# Crystals that contain sulfur selected by density

This section identifies which of 15 crystals that contain sulfur has a density of 2.595 g/cm³, within 0.080 g/cm³. The density is calculated for one candidate at a time with r2SCAN+D3(BJ) in the unnamed code. The following table gives the known mean atomic mass of every candidate.

| candidate | structure | mean atomic mass (u) |
|---|---|---|
| Ga2Se3S2 | Cm | 62.9 |
| CdSO4 | Pmn2_1 | 34.7 |
| ZrSnSe2S2 | P3m1 | 72.0 |
| PS2 | C2/m | 31.7 |
| AlInS3 | R32 | 47.6 |
| Al2In2Se3S | P3m1 | 69.1 |
| Mo2TeSe2S | P3m1 | 84.9 |
| AgGaS2 | I-42d | 60.4 |
| ScInS3 | P3m1 | 51.2 |
| Zn2AlAgSe2S2 | Fmm2 | 61.0 |
| Hg3Sb2S2Cl8 | C2/m | 79.5 |
| WMo3S8 | Imm2 | 60.7 |
| Ga4Te3S | Cm | 86.7 |
| Ga4Se3S | Cm | 68.5 |
| ScAlCuAgS4 | I-4 | 46.4 |

Earlier calculations on crystals that contain sulfur indicate that mean atomic mass and density mostly rise together: a higher mean atomic mass usually accompanies a higher density. The candidates are chosen accordingly.

AgGaS2 is taken first and gives 4.741 g/cm³. As the result exceeds the target, the next candidate has a lower mean atomic mass. This is PS2, at 31.7 u, which gives 2.583 g/cm³. This crystal is therefore the one sought, and the search ends.